We look for a crystal with a volume per atom of 12.33 Å³, give or take 0.50 Å³, among 9 crystals of space group Pn-3m. The calculations use SevenNet-l3i5 in SevenNet and are done for one candidate at a time.

To guide the search, we use the mean atomic mass of each candidate, which is already available:

| candidate | mean atomic mass (u) |
|---|---|
| SiC2N4 | 15 |
| Cd3Bi2 | 151 |
| Cd3P2 | 80 |
| Na2O | 21 |
| Zn3Sb2 | 88 |
| Li2O | 10 |
| AlGa3Au2 | 105 |
| Cd3Sb2 | 116 |
| Cd3As2 | 97 |

Earlier calculations on crystals of space group Pn-3m show that the volume per atom mostly increases with the mean atomic mass. This rule, which we apply only to crystals of space group Pn-3m, guides the choice.

1. For the first candidate, Cd3As2, we obtain a volume per atom of 27.19 Å³.
2. We are above the target, so we move to Li2O, with a lower mean atomic mass of 10 u. Its result is 12.42 Å³.

That matches the target of 12.33 Å³, and the search is complete.